I wanted to know at which biaxial strain in its plane the maximum zone-centre phonon frequency without LO shift of WTeSe (single layer) reaches 281.52 cm⁻¹, within 0.50 cm⁻¹. I answered this with calculations using PBEsol in GPAW 26.7.0. Only the settings -2, -1, 0, +1 and +2 % are open to calculation here.

I started at +2 %, which gives 278.34 cm⁻¹.

My first run used a setting at one end of the range, and its value came out too low. That leaves only the settings on one side, so I ran 0 % next. It gives 283.99 cm⁻¹.

The linear estimate from the last two runs is about +0.9 %. I used +1 %, the nearest setting available, and it gives 281.25 cm⁻¹.

I accepted this value, since it lies within the tolerance, and made no further runs.